For AlInO3 (P6_3/mmc), we search for the biaxial strain in the (0001) plane that gives a density of 5.64 g/cm³, with a tolerance of 0.01 g/cm³. The calculations use PBEsol in SIESTA. Runs can only be done at the following settings: -0.5, 0, +0.5 and +1 %.

We start at 0 % and get 5.68 g/cm³.

The result so far is too high. Since stretching a crystal usually lowers its density, the next run uses +0.5 %, which gives 5.64 g/cm³. That is close enough to 5.64 g/cm³, and the search ends after two runs.